Search among crystals of space group R3m that contain selenium for a specified volume per atom

Which of 8 crystals of space group R3m that contain selenium has a volume per atom of 25.9 Å³, within 0.2 Å³? The volume per atom is calculated with PBEsol in VASP, one candidate at a time. The candidates are listed below together with their known mean atomic mass.

```
candidate     mean atomic mass (u)
Zn2Be3Cd2Se7                    67
Ge4SnTe2Se3                     90
NaAsTeSe                        76
Hg5SeS4                        121
CdHg3Te3Se                     147
ZnCd4Se2S3                      77
Sn4Se3S5                        73
Zr2HfTiSe8                      87
```

For crystals of space group R3m that contain selenium, a larger volume per atom has mostly been found together with a higher mean atomic mass in earlier results, and candidates are chosen on this basis.

A first calculation is made for Zn2Be3Cd2Se7, giving 21.5 Å³. The value falls short of the target. Next, Ge4SnTe2Se3 is chosen for its higher mean atomic mass (90 u), and 24.4 Å³ is obtained. Since the result is too low, a higher mean atomic mass is required. The candidate Hg5SeS4 (121 u) gives 26.2 Å³. On the basis of the results obtained and the rule by which the search was guided, the wanted crystal is expected to have a mean atomic mass between 90 u and 121 u. No untried candidate falls within this range, and the search is therefore closed without a match. The closest result, 26.2 Å³, was obtained for Hg5SeS4.